We sought, among 14 crystals of four elements, one with an effective hole mass of 1.53 mₑ, within 0.05 mₑ. The effective hole mass was calculated for one candidate at a time, using r2SCAN in GPAW. Earlier calculations provide the band gap for every candidate, as given below.

```
candidate    structure  band gap (eV)
CsGeI2Br          Pmmm          1.757
Zn3Cd3TeS5        P3m1          0.671
K2CdSiS4         I-42m          1.897
Sc2ZrPbO6          R32          2.771
Al3GaCd2Se8         C2          2.346
In2CdSeS3           P1          1.782
Y3AlInN5          Imm2          1.358
CsGeBr2Cl           Cm          1.565
MgWPb2O6         Fm-3m          2.800
Al3SbAsP            Cm          1.049
Al3GaSb2As2       Cmm2          0.793
YScAlN3           Imm2          0.971
MgCd2SeS2         Imm2          2.048
Rb2Li2SeS         P4mm          3.160
```

For crystals of four elements, earlier results indicate that the effective hole mass is mostly larger where the band gap is larger. This served as a guide in the search.

1. The first candidate, Sc2ZrPbO6, gives an effective hole mass of 2.94 mₑ.
2. Being too high, the value calls for a smaller band gap. For Y3AlInN5, with 1.358 eV, the result is 0.53 mₑ.
3. Assuming a linear relation between the last two points, the target corresponds to a band gap of roughly 1.944 eV. Among the candidates left, K2CdSiS4 is closest at 1.897 eV, and it yields 1.53 mₑ.

With this result within the tolerance, the crystal meets the target of 1.53 mₑ, and no further candidates were examined.